### Matching a density within crystals that contain germanium

We search 11 crystals that contain germanium for a density of 3.237 g/cm³ within 0.300 g/cm³, running AM05 in VASP 6.6.1 for one candidate after another.

Known values of the mean atomic mass for the candidates:

<table>
<tr><th>candidate</th><th>mean atomic mass (u)</th></tr>
<tr><td>Ta3Si5Ge (Cm)</td><td>83.99</td></tr>
<tr><td>SiGe3 (P-3m1)</td><td>61.49</td></tr>
<tr><td>InCuGeSe4 (I-4)</td><td>80.98</td></tr>
<tr><td>Ge2TeSe (P4/mmm)</td><td>87.96</td></tr>
<tr><td>Mg10GeBi (C2)</td><td>43.72</td></tr>
<tr><td>Ru4GeSn3 (R3)</td><td>104.13</td></tr>
<tr><td>Mo3Si5Ge (Cm)</td><td>55.66</td></tr>
<tr><td>SiGe (Cm)</td><td>50.36</td></tr>
<tr><td>Si2Ge (Imm2)</td><td>42.93</td></tr>
<tr><td>W2Si3Ge (Amm2)</td><td>87.43</td></tr>
<tr><td>CoNiSiGe (Pmm2)</td><td>54.59</td></tr>
</table>

Previous results for crystals that contain germanium show mean atomic mass and density rising together in most cases, with a higher mean atomic mass usually paired with a higher density. This guides the selection.

1. Starting with InCuGeSe4, we obtain a density of 5.278 g/cm³.
2. Too high. The next candidate, SiGe3, has a lower mean atomic mass of 61.49 u and gives 4.641 g/cm³.
3. Since the value is too high, we choose CoNiSiGe, whose mean atomic mass is lower at 54.59 u. The result is 7.735 g/cm³.
4. The result for CoNiSiGe moved away from the target, against the rule of thumb, so the mean atomic mass is not all that counts. Since the value is too high, we choose Si2Ge, whose mean atomic mass is lower at 42.93 u. The result is 3.393 g/cm³.

This crystal matches the target of 3.237 g/cm³, and the search ends after four runs.